The question is at which biaxial strain in the (001) plane the mean nearest-neighbour distance of C (diamond) equals 1.5413 Å, to within 0.0007 Å. It is answered by r2SCAN calculations carried out in the unnamed code. Runs are available only at the following settings: -1.5, -1, -0.5 and 0 %.

Run 1, at -1 %: 1.5325 Å.

Because stretching a crystal usually moves its atoms apart, and the value obtained so far is too low, the search moves to -0.5 %. This run gives 1.5371 Å.

The last two results, joined by a straight line, put the target near -0.04 %. The run is made at 0 %, the closest available setting, and gives 1.5416 Å.

This is within the tolerance, and the search ends.